Which strain along [111] under uniaxial stress brings the transverse strain of MnFe (CsCl type) to −0.3 %, within 0.1 %? Calculations with PBEsol in VASP 6.6.1 can answer this. Calculations can only be run at the following settings: -3, -1.5, +1.5 and +3 %.

At −1.5 %, the calculation gives 0.4 %. Because a crystal that is stretched in one direction usually shrinks across it, and the current value is too high, the appropriate next step is +3 %. The run there gives −0.7 %. Linearly, the target would be reached at about +1.4 %. The nearest setting available is +1.5 %, and it yields −0.3 %. This lies within the tolerance, so the search ends here.